Calculations with PBEsol in VASP 6.6.1 are used to find the biaxial strain in the (001) plane at which CuAu3Sn4 (C2/m) has a volume per atom of 21.645 Å³. A deviation of up to 0.040 Å³ is accepted. Runs can only be done at -2, -1, 0, +1 and +2 %.

The first setting is 0 %, and it gives 21.452 Å³. The current result is too low, and stretching a crystal usually gives it more volume. The search therefore continues with +1 %, which gives 21.639 Å³. That meets the target within the tolerance, so the search finishes with two runs.